Here the question is which of 10 crystals that contain aluminium reaches a volume per atom of 17.09 Å³ within 0.60 Å³, answered by calculating one candidate at a time with MS2 in GPAW.

Each candidate's mean atomic mass, known before the search, is shown below.

```
candidate        structure  mean atomic mass (u)
AlSbP2               P-4m2                  52.7
Y2ScAlO6             P-6m2                  34.6
LiAlSn        half-Heusler                  50.9
BaAlGeH               P3m1                  59.5
Ga3AlN4              Pm-3m                  36.5
ScAl2InN4             P4mm                  33.7
AlN            zinc blende                  20.5
Al2Rh               P4/mmm                  52.3
AlGaIn2As2P2          Fmm2                  67.3
Al2Pt         antifluorite                  83.0
```

Since, for crystals that contain aluminium, a higher mean atomic mass has mostly been found together with a larger volume per atom, this trend served as a guide for the choice.

The search opens with AlGaIn2As2P2, whose volume per atom comes out at 24.14 Å³. As the value is above the target, Al2Rh is chosen next for its lower mean atomic mass of 52.3 u, and it gives 16.75 Å³. Hence this crystal is the one being looked for, and no further candidates need to be examined.